Question: at which pressure does the mean nearest-neighbour distance of Hf2TiN2O (I4/mmm) reach 2.2034 Å, within 0.0020 Å? We answer this with PET-OMat-S calculations in UPET 0.3.1. The list of possible settings is fixed: 0, 4, 8, 12 and 16 GPa. Runs at other settings are not possible.

At 12 GPa, the first calculation gives 2.1673 Å. The last result is too low. The relevant physics is that pressure usually brings the atoms closer together. 4 GPa lies on the side this suggests. Its result is 2.1903 Å.

A straight line through the last two runs reaches the target at about -0.6 GPa. The nearest available setting is 0 GPa, which gives 2.2033 Å. That is close enough to 2.2034 Å. We stop after three runs.